For Si5Sn (I-4m2), the question is which biaxial strain in the (001) plane gives a minimum direct gap of 0.765 eV within 0.010 eV. It is answered with LAK calculations, run in VASP. Only the settings -3, -1.5, 0, +1.5 and +3 % are available for runs.

The first run, at 0 %, gives 0.799 eV. The value is too high, but one run alone does not show the direction. A run at +1.5 % follows and gives 0.759 eV. This is close enough to the target to fall within the tolerance, and the search finishes with two runs.